**Finding the strain along [100] under uniaxial stress that gives TiTeSe2 (Pm) a wanted density**

The aim is to find the strain along [100] under uniaxial stress at which TiTeSe2 (Pm) has a density of 5.90 g/cm³, to within 0.01 g/cm³. Runs are made with rev-vdW-DF2 in VASP. Possible runs are restricted to the settings 0, +1.2, +2.4 and +3.6 %.

We start at 0 % and obtain 6.01 g/cm³. Current value: too high. Because stretching a crystal usually lowers its density, the search moves toward +1.2 %. Result: 5.95 g/cm³.

From the last two results, a straight line meets the target at roughly +2.2 %. The run at +2.4 %, the closest available, gives 5.90 g/cm³. That is close enough to the target 5.90 g/cm³, and the search ends after three runs.